## Finding the biaxial strain in its plane that gives SnSe (single layer) a chosen band gap

The question is at which biaxial strain in its plane the band gap of SnSe (single layer) reaches 1.683 eV, within 0.020 eV. Calculations with GLLB-SC in GPAW 26.7.0 are used to answer it. The atomic positions and cell shapes had been optimised with PBE in advance. The accessible settings are limited to 0, +0.75, +1.5 and +2.25 %.

At +1.5 %, the first calculation gives 1.910 eV.

The value so far exceeds the target. To find the direction, a second run is made at +0.75 %, which gives 1.811 eV.

A straight line through the last two runs reaches the target at about −0.22 %. The nearest available setting is 0 %, which gives 1.682 eV.

This result is within the tolerance. No further run is needed.

The table below lists all runs described above. They appear in the order in which they were made.

```
strain (%)  band gap (eV)
1.5                 1.910
0.75                1.811
0                   1.682
```